We want to find which of 16 crystals of space group P-4m2 has a volume per atom of 15.932 Å³, within 0.800 Å³. We calculate the volume per atom for one candidate at a time with PET-MAD-S 1.6+D3(BJ) in UPET 0.3.1.

The table below lists the known mean atomic mass of each candidate.

| candidate | mean atomic mass (u) |
|---|---|
| ScTaO4 | 48.32 |
| In2SbAs | 106.58 |
| GaInP2 | 61.62 |
| Zn2TeS | 72.60 |
| CuAgBr2 | 82.81 |
| Mg2ZnCdTe4 | 92.10 |
| HgZnTe2 | 130.29 |
| GaAlN2 | 31.18 |
| ZnPbTe2 | 131.94 |
| Ga3CuAs2Te2 | 84.72 |
| ZrHf3O8 | 62.89 |
| LaTaO4 | 63.98 |
| GePbC2 | 75.96 |
| GaAlAs2 | 61.64 |
| ZrHfO4 | 55.62 |
| CdHgCl4 | 75.80 |

To choose the next candidate, I rely on earlier results for crystals of space group P-4m2: those with a higher mean atomic mass mostly have a larger volume per atom. Our first calculation treats HgZnTe2 and gives a volume per atom of 31.205 Å³. Since the last value is too high, the next candidate is GePbC2, with a lower mean atomic mass of 75.96 u. We obtain 14.912 Å³. A linear estimate from the last two results points to a mean atomic mass of about 79.36 u. CuAgBr2 comes closest among those left, with 82.81 u, and gives 24.211 Å³. For the target of 15.932 Å³, the rule and the results so far narrow the mean atomic mass to the range between 75.96 u and 82.81 u. None of the remaining candidates lies in that range, so the search finds no crystal. GePbC2's value of 14.912 Å³ is the closest I obtain.